Consider 13 crystals that contain hafnium. Using PW91 in GPAW 26.7.0, we calculate the density of states near the Fermi level candidate by candidate until one reaches 0.84 states/eV per atom within 0.05 states/eV per atom. Before these calculations, the structures were relaxed with PBEsol, a different method. The mean atomic mass is already known for every candidate and is listed in the table below.

```
candidate	structure	mean atomic mass (u)
HfMoN2	P-3m1	75.6
Zr2HfTaSi4	Pmm2	81.8
HfTi	CsCl type	113.2
HfTiSi2Ge2	C2	71.3
HfCu	Cm	121.0
Hf3P2S3	P-62m	86.7
ZrHf	WC type	134.9
ZrHfN2	P4/mmm	74.4
Hf2Au	I4/mmm	184.7
Hf2Ge	I4/mcm	143.2
HfWCN	P3m1	97.1
HfTi	R-3m	113.2
HfWN2	P3m1	97.6
```

Earlier results give a useful hint here. For crystals that contain hafnium, a higher mean atomic mass mostly goes together with a higher density of states near the Fermi level, so we can use the mean atomic mass of each candidate to guide the choice.

1. For ZrHf, our first candidate, the result is 0.90 states/eV per atom.
2. We are above the target and therefore move to a lower mean atomic mass. For HfCu, at 121.0 u, we find 0.85 states/eV per atom.

We have therefore found the crystal we were looking for, after two runs in total.